Searching crystals that contain zinc for a target band gap

Which of 9 crystals that contain zinc has a band gap of 2.093 eV, within 0.100 eV? We calculate the band gap for one candidate at a time, with r2SCAN in VASP. Earlier calculations give the formation energy of each candidate. The table lists them.

\begin{tabular}{lr}
\hline
candidate & formation energy (eV/atom) \\
\hline
Mg2ZnO3 (I4/mmm) & -2.55 \\
ZnCdGe4O10 (Amm2) & -1.65 \\
MgZn5Te6 (P-31m) & -0.33 \\
ZnCdSiGeO6 (Pc) & -1.91 \\
ZnCd2Se2S (I-4m2) & -0.79 \\
ZnCu2PbSe4 (I-42m) & -0.42 \\
ZnIn5 (R32) & 0.09 \\
MgZnCd2O4 (R3m) & -1.68 \\
ZnCu2PbS4 (Ama2) & -0.43 \\
\hline
\end{tabular}

The choice follows a trend seen in earlier results for crystals that contain zinc. In these crystals, the band gap mostly falls as the formation energy rises. A higher formation energy usually means a smaller band gap.

ZnCu2PbSe4 comes first. It gives 0.000 eV. Too low. ZnCdSiGeO6 has a lower formation energy, namely -1.91 eV/atom, so it comes next. It gives 2.938 eV. A linear estimate points to a formation energy near -1.48 eV/atom. The nearest remaining candidate is ZnCdGe4O10, with -1.65 eV/atom. Its result is 2.036 eV. That matches the target of 2.093 eV. The search ends here, after three runs.